Task: find which of 10 films with (0001) faces has a work function of 4.07 eV within 0.05 eV, calculating the work function with LDA in SIESTA for one candidate at a time.

Known mean nearest-neighbour distances of the candidates, from earlier calculations:

| candidate | crystal structure | film | mean nearest-neighbour distance (Å) |
|---|---|---|---|
| In3Ag3Au2(0001) | – | 10 Å, In at the surface | 2.88 |
| Rh2O3(0001) | R-3c | 4.7 Å | 1.93 |
| Mg(0001) | hcp | 10.3 Å | 3.13 |
| Ti3Sn(0001) | – | 7 Å, Sn at the surface | 2.81 |
| Sb(0001) | R-3m | 14.7 Å | 2.92 |
| Al2Tl3(0001) | – | 14 Å, Al at the surface | 3.08 |
| Ni3Sn(0001) | P6_3/mmc | 6.3 Å | 2.50 |
| Tc(0001) | – | 9 Å, Tc at the surface | 2.56 |
| Co3Ni2(0001) | – | 10 Å, Ni at the surface | 2.38 |
| Mg3Ni2O5(0001) | – | 11 Å, Ni at the surface | 2.02 |

For films with (0001) faces, earlier results link a larger mean nearest-neighbour distance mostly to a smaller work function. The next candidate is picked accordingly.

For Mg(0001), tried first, the work function comes out at 3.41 eV. Below the target, so a smaller mean nearest-neighbour distance is needed: Tc(0001), at 2.56 Å, gives 4.63 eV. Linear estimate from the last two results: mean nearest-neighbour distance about 2.82 Å. Closest remaining: Ti3Sn(0001) at 2.81 Å, result 4.08 eV. The answer is Ti3Sn(0001), at 4.08 eV, found in three runs.